FeCo3 (Pmm2): adjusting biaxial strain in the (001) plane to reach a wanted in-plane stress

To see at which biaxial strain in the (001) plane FeCo3 (Pmm2) attains an in-plane stress of -2.437 GPa, within 0.200 GPa, we run a sequence of calculations with EAM in LAMMPS 22 Jul 2025. We should keep in mind that runs can only be made at the following settings: -1, -0.5, +0.5 and +1 %.

We begin at +1 % and obtain 2.317 GPa. The value so far is too high. Since more stretching needs more tensile stress, the next setting should lie on the side this indicates, and so we take +0.5 %, which gives 1.190 GPa. The straight line through the two most recent results crosses the target close to -1.11 %. So we run at -1 %, the nearest setting, and get -2.535 GPa. With this the target of -2.437 GPa is reached within the tolerance, and the search ends after three runs.